We search 15 films that contain selenium for an ionisation energy of 5.02 eV within 0.07 eV. The ionisation energy of each candidate is calculated separately with HSE06@PBE in GPAW. The crystal structures had been relaxed beforehand with a different method, LDA. The table below gives the band gap of each candidate. All values come from earlier calculations.

```
candidate        crystal structure                     film  band gap (eV)
ZnHg2Te2Se(010)                  –  13 Å, Se at the surface           1.13
Pb2TeSe(11-20)                R-3m                    8.8 Å           1.30
PdPtSe2S2(010)              P2_1/c                    5.6 Å           0.60
MgSnSeS(11-20)                 R3m                    7.8 Å           1.92
GaTlSe2(100)                I4/mcm                   15.6 Å           0.96
Ag2Se(100)                    Cmcm                    4.5 Å           2.68
Pb3TeSeS(11-20)               P3m1                    8.6 Å           1.54
Zn2TeSe(11-20)                P3m1                    4.1 Å           3.69
Zn2CdSe3(11-20)               P3m1                    6.1 Å           2.77
YAgSe2(11-20)                 P3m1                    4.1 Å           2.85
MgHgSe2(11-20)                P3m1                    8.5 Å           2.33
K2Se(111)             antifluorite                   17.2 Å           2.96
Zn2SeS(11-20)                 P3m1                    7.7 Å           3.57
Zn3SeS2(100)                  Imm2                    3.8 Å           3.90
K2Se3(110)                  Cmc2_1                   17.9 Å           1.55
```

Earlier results are available for films that contain selenium. They show that the ionisation energy mostly rises with the band gap, so a larger band gap points to a higher ionisation energy. This guides the selection.

1. Candidate 1 is Zn2SeS(11-20). Its ionisation energy is 6.64 eV.
2. Too high a result calls for a smaller band gap. The candidate Pb2TeSe(11-20), at 1.30 eV, gives 4.90 eV.
3. A linear estimate gives a band gap of about 1.46 eV. Among the remaining candidates, Pb3TeSeS(11-20) comes closest at 1.54 eV. It gives 4.99 eV.

This crystal is the one that was sought. Its value matches the target of 5.02 eV within the tolerance.